For HfTa2NbC4 (Cmmm), the strain along [100] under uniaxial stress is varied until the density comes to 12.251 g/cm³, within 0.020 g/cm³. The calculations use PBE in SIESTA. Only the settings -3, -1.5, 0, +1.5 and +3 % are available for runs.

The first run, at +3 %, gives 12.048 g/cm³. Because stretching a crystal usually lowers its density, a value that is too low calls for a move toward 0 %. That run gives 12.242 g/cm³. This is within the tolerance, and the search ends after two runs.